# Setting the lattice parameter a of In3Se2S (single layer) by share of In replaced by Ga

For In3Se2S (single layer), which share of In replaced by Ga gives a lattice parameter a of 3.7056 Å within 0.0100 Å? Calculations with LDA in SIESTA answer this. The calculations cover 0, 33.3, 50, 83.3 and 100 %. No other settings are available.

The first run is at 0 %. It gives 3.9260 Å. Run one was made at an extreme setting and came out too high. That leaves settings on one side only. 33.3 % is next, with a result of 3.8343 Å. The last two points, joined by a straight line, hit the target near 80 %. Next run: 83.3 %. Result: 3.7061 Å. This is within the tolerance. The search ends after three runs.